**How a crystal with a target change in volume per atom is picked out from silver-doped crystals**

The task is to find which of 12 silver-doped crystals has a change in volume per atom of 1.58 %, within 0.10 %. For this, the change in volume per atom of one candidate after another is calculated with MACE-MPA-0, using MACE. Before the search is started, the known values of distance to the site's neighbours for the candidates are listed, taken from earlier calculations.

```
candidate,crystal structure,defect,mean distance to neighbours (Å)
InPt3,Cu3Au type,"Ag-doped, cell of 32 atoms",2.8590
TiPt3,Cu3Au type,"Ag-doped, cell of 32 atoms",2.8042
Mg2Al5,I4/mmm,"Ag-doped, cell of 35 atoms",2.9529
ScVO4,I4_1/a,"Ag-doped, cell of 24 atoms",2.0511
CoNi4Si10,Immm,"Ag-doped, cell of 30 atoms",2.5552
BiFeO3,R3c,"Ag-doped, cell of 40 atoms",2.2787
Mg3ZnS4,Pm-3m,"Ag-doped, cell of 32 atoms",2.7315
ZnNiSb,half-Heusler,"Ag-doped, cell of 24 atoms",2.7534
Pb6Te2SeS3,P2/m,"Ag-doped, cell of 24 atoms",3.1861
Al5Cu,P-3m1,"Ag-doped, cell of 24 atoms",2.7766
CaIn2O4,spinel,"Ag-doped, cell of 28 atoms",2.2898
MgZn3Cd2O6,P3m1,"Ag-doped, cell of 36 atoms",2.2823
```

From earlier results it is known that, for silver-doped crystals, the change in volume per atom is mostly smaller when the distance to the site's neighbours is larger. This rule, which is limited to silver-doped crystals, is followed here. The first candidate is Ag-doped Mg3ZnS4, for which a change in volume per atom of 1.82 % is obtained. The result lies above the target. For this reason Ag-doped Al5Cu is taken next, as its distance to the site's neighbours is larger (2.7766 Å). A value of 1.62 % is obtained. With 1.62 %, the result for Ag-doped Al5Cu lies within the tolerance, so the search is finished.